## Which pressure gives the wanted volume per atom for YMg3Si2 (P6/mmm)

At which pressure does the volume per atom of YMg3Si2 (P6/mmm) equal 20.016 Å³, within 0.020 Å³? Calculations with PBEsol in GPAW 26.7.0 settle it. Settings are fixed in advance. They are 0, 0.5, 1 and 1.5 GPa, and runs are possible at these only.

At 1 GPa, the first calculation gives 19.860 Å³. So far the result is too low. Since pressure lowers the volume per atom, the search moves to 0 GPa. That run gives 20.173 Å³. The last two runs suggest, on a straight line, a setting of about 0.50 GPa. The nearest available one is 0.5 GPa. At 0.5 GPa, the value is 20.014 Å³. That is close enough to 20.016 Å³. No further runs are needed.